Among 9 calcium-doped crystals, we seek one whose change in volume per atom is -1.3 %, to within 0.1 %. Each candidate is calculated in turn with MACE-MPA-0, using MACE.

Earlier work has established the distance to the site's neighbours of all candidates. The values are as follows.

```
candidate  crystal structure                                                              defect  mean distance to neighbours (Å)
Sr2PH                   P3m1                                          Ca-doped, cell of 36 atoms                             2.86
ScAl3N4                   Cm                                          Ca-doped, cell of 32 atoms                             2.20
YSc2InN4               I-4m2                                          Ca-doped, cell of 32 atoms                             2.39
BaSi2                 P6/mmm                                          Ca-doped, cell of 36 atoms                             3.39
GeC7                   P-43m                                          Ca-doped, cell of 64 atoms                             2.08
SnS                     Pnma                                          Ca-doped, cell of 32 atoms                             2.78
KZnP                P6_3/mmc  Ca-doped, −1% biaxial strain in the (0001) plane, cell of 24 atoms                             3.33
NaHF2                   R-3m                                          Ca-doped, cell of 32 atoms                             2.28
Y3ScCu4                Im-3m                                          Ca-doped, cell of 32 atoms                             3.17
```

The choice is guided by a tendency seen in earlier results for calcium-doped crystals: a larger distance to the site's neighbours mostly goes with a smaller change in volume per atom. For Ca-doped Sr2PH, the first candidate, the change in volume per atom is found to be -0.8 %. Since the value is too high, the next candidate should have a larger distance to the site's neighbours. We choose Ca-doped Y3ScCu4 (3.17 Å), which gives 1.3 %. The result for Ca-doped Y3ScCu4 has moved away from the target, contrary to the rule of thumb. Evidently the distance to the site's neighbours is not all that determines the outcome. The search continues. Since the value is too high, the next candidate should have a larger distance to the site's neighbours. We choose Ca-doped BaSi2 (3.39 Å), which gives -1.3 %. This crystal is therefore the one sought, and the search ends here.